## Picking out a crystal of wanted minimum direct gap from crystals of four elements

Among 10 crystals of four elements, we look for a minimum direct gap of 2.73 eV within 0.10 eV. Candidates are run one after another with HSE06@PBE in GPAW 26.7.0. Prior to these calculations, each structure was relaxed using PBEsol.

Known values of mean atomic mass for all candidates:

| candidate | structure | mean atomic mass (u) |
|---|---|---|
| CsNbWO6 | Imma | 56 |
| KLaSn2O6 | I-42m | 51 |
| SrLi2Ta2O7 | I4/mmm | 48 |
| KTlAs2F12 | P-1 | 39 |
| Cd4TeSeS2 | Pm | 90 |
| MgPb4SeS4 | Cm | 106 |
| NaLiY2Se4 | C2/m | 65 |
| ZnIn4CdSe8 | C2 | 91 |
| AlGa2In3P6 | P31m | 58 |
| NbInSn2O6 | P4/mmm | 54 |

Earlier results for crystals of four elements show that those with a higher mean atomic mass mostly have a smaller minimum direct gap. This guides the choice of candidates.

Starting from Cd4TeSeS2, the calculated minimum direct gap is 1.06 eV. The value lies below the target. Next is NaLiY2Se4, whose mean atomic mass of 65 u is lower, and it gives 2.82 eV. That matches the target of 2.73 eV, and the search among crystals stops here.